The goal here is to find the pressure at which LaH2 (fluorite) has a Fermi velocity of 5.30 ×10⁵ m/s, within 0.02 ×10⁵ m/s. We answer this with PBE, using FLEUR. Note the two steps: the structures were relaxed with PBEsol, and the properties were calculated afterwards with a different method. The runs can only be made at the following settings: 0, 2.5, 5 and 10 GPa.

A first calculation at 0 GPa yields 5.07 ×10⁵ m/s.

The first run used a setting at one end of the range, and its value came out too low. Only settings on one side remain, so the next run uses 5 GPa. It gives 5.30 ×10⁵ m/s.

With this result close enough to 5.30 ×10⁵ m/s, the search ends after two runs.